We want to find the strain along [0001] under uniaxial stress at which ScGaO3 (R3c) has a band gap of 3.975 eV, to within 0.004 eV, using PBEsol in VASP 6.6.1. Only the settings -3, -2, -1 and 0 % are available for runs, so the search is limited to these.

The search begins at 0 %, where the value is 3.877 eV.

Since the extreme setting we began with gave a value that was too low, the search could only proceed in one direction. Running -2 % next gave 3.966 eV.

Since the last run approached the target without reaching it, we move on to -3 % and obtain 3.975 eV.

With that, the result sits within the tolerance of the target, and the search closes after three runs.

Here is the full list of runs from this page, kept in the order we ran them.

```
strain (%),band gap (eV)
0,3.877
-2,3.966
-3,3.975
```